Value of the pressure for a chosen density in In2Ge2O7 (C2/m)

Which pressure gives In2Ge2O7 (C2/m) a density of 5.9 g/cm³, within 0.1 g/cm³? Runs with PBE in GPAW 26.7.0 settle the question. Calculations are available only at the following settings: 0, 3, 6 and 12 GPa.

A first run is made at 0 GPa. It gives 5.4 g/cm³. The result is too low, and because pressure raises the density, the next setting is 6 GPa. It yields 5.7 g/cm³. A straight line through the two latest runs gives about 10.0 GPa. Rounded to the nearest setting, 12 GPa, the run yields 5.9 g/cm³. The value falls inside the tolerance around the target, 5.9 g/cm³, and the search ends.